Here we search 14 crystals of space group Pmc2_1 for one whose minimum optical phonon frequency comes to 77 cm⁻¹ within 3 cm⁻¹. Calculations with SevenNet-l3i5 in SevenNet are run for one candidate at a time. To guide the search, we can use the mean atomic mass of each candidate, which is already known and given in the table.

| candidate | mean atomic mass (u) |
|---|---|
| PdPtSiGe | 100.55 |
| NiPdSn2 | 100.63 |
| GaCoCuSb | 78.49 |
| PdPtGe2 | 111.69 |
| Cu2IBr | 83.47 |
| Mg3NiSi2O8 | 22.55 |
| CoPtGe2 | 99.82 |
| PdRuSi2 | 65.91 |
| CoPdSi2 | 55.38 |
| Ti2GaSi | 48.39 |
| WMoN2 | 76.95 |
| Ni3IrSi4 | 60.08 |
| Pd4SiGe | 87.73 |
| ZrTiSi2 | 48.82 |

Earlier results for crystals of space group Pmc2_1 show that those with a higher mean atomic mass mostly have a lower minimum optical phonon frequency. We used this to guide our choice of candidates.

We start with WMoN2. Its minimum optical phonon frequency is 72 cm⁻¹. This is too low, so we next take a crystal with a lower mean atomic mass: PdRuSi2, whose mean atomic mass is 65.91 u. It gives 77 cm⁻¹. So this is the crystal that was sought, and the search ends at this point.